Question: at which biaxial strain in the (001) plane does the volume per atom of Ba2ScNbO6 (P4/mmm) come to 14.60 Å³, within 0.05 Å³? I answer it with PET-MAD-S 1.6 calculations in UPET. The available settings are 0, +1.5, +3 and +4.5 %, and nothing in between.

I begin with 0 % and get 14.02 Å³. I need to correct a value that is too low. Given that stretching a crystal usually gives it more volume, the setting to try is +3 %. It yields 14.63 Å³.

This result is within the tolerance, so no further runs are needed. Interpolating between runs, I expect exactly 14.60 Å³ at about +2.85 %.